**Finding the strain along [001] under uniaxial stress that gives Al5Ga3As8 (Cm) a target volume per atom**

Using PBEsol in VASP, I searched for the strain along [001] under uniaxial stress that gives Al5Ga3As8 (Cm) a volume per atom of 22.93 Å³, within 0.01 Å³. Only the settings 0, +0.75, +1.5 and +2.25 % can be calculated here.

My first run is at 0 % and yields 22.84 Å³. The last result was too low. Since stretching a crystal usually gives it more volume, the target lies toward +1.5 %, and that run gave 23.02 Å³.

From a straight line through the last two points, the target should lie at about +0.75 %. The closest setting I can use is +0.75 %, and it gives 22.93 Å³. It meets the target of 22.93 Å³ within the tolerance, so I made no further runs.